### Finding the strain along [0001] under uniaxial stress at which Hf2TlC (P6_3/mmc) reaches a target uniaxial stress

Using UPET with PET-OMAD-S, we search for the strain along [0001] under uniaxial stress that gives Hf2TlC (P6_3/mmc) a uniaxial stress of 3.26 GPa, accepting any result within 0.60 GPa of this value. Only the settings -3, -1.5, +1.5 and +3 % are admissible in the runs, which means that the search proceeds over these values alone.

The search opens with a run at -3 %, which gives -6.80 GPa. As the current result is too low and more stretching needs more tensile stress, the search continues on the side this indicates, with -1.5 %. That run gives -3.39 GPa.

Drawing a straight line through the two most recent results, we estimate that the target is reached near +1.4 %. We therefore run at +1.5 %, the closest available setting, and obtain 2.89 GPa. The target of 3.26 GPa is thus met within the tolerance, which concludes the search.